Goal for CoPdGe (P4/nmm): find the thickness of a film with (100) faces at which its density of states near the Fermi level reaches 0.65 states/eV per atom, within 0.01 states/eV per atom. We calculate this with r2SCAN in VASP. All geometries had been relaxed with PBEsol before this step. The available settings are limited to 3.6, 5.4, 7.1 and 8.9 Å, and the answer must be sought among these.

Starting point 7.1 Å, result 0.55 states/eV per atom. That falls short, but one run isn't enough to pick a direction. At 8.9 Å we get 0.49 states/eV per atom. That went the wrong direction. Next is 3.6 Å on the other side, which gives 0.65 states/eV per atom. This falls within the tolerance of the target, and the search ends after three runs.